Calculations with r2SCAN, run in the unnamed code, were set up to find the share of Bi replaced by Sb at which the volume per atom of Li3Bi (I4/mmm) reached 18.831 Å³, give or take 0.060 Å³. Only a fixed set of settings was available for the simulations: 0, 33.3, 66.7 and 100 %.

The search began at 100 %, which gave 17.520 Å³.

An extreme setting opened the search and produced a value below the target. The next step therefore went the only way left, to 33.3 %, where the result was 18.370 Å³.

That step went the right way but not far enough, so the next run was at 0 %, further on. It gave 18.811 Å³.

That settled it. The result lay within the tolerance, and three runs had been enough.

All of these runs are collected in the following table, in the order they were carried out.

| share replaced (%) | volume per atom (Å³) |
|---|---|
| 100 | 17.520 |
| 33.3 | 18.370 |
| 0 | 18.811 |